Question: at which biaxial strain in the (110) plane does the maximum zone-centre phonon frequency without LO shift of BaCaTi2O6 (Fm-3m) reach 794.5 cm⁻¹, within 2.0 cm⁻¹? Calculations with PBEsol in the unnamed code answer it. Settings are limited to 0, +1, +2 and +3 %.

At 0 %, the first run gives 810.9 cm⁻¹.

Because the first run already sits at the end of the available range and its result is too high, the search continues on the one remaining side with +2 %, which yields 778.6 cm⁻¹.

The linear estimate from the last two runs is about +1.0 %, so the next run is at +1 %, the nearest setting: 794.3 cm⁻¹.

With this result inside the tolerance, the search is complete.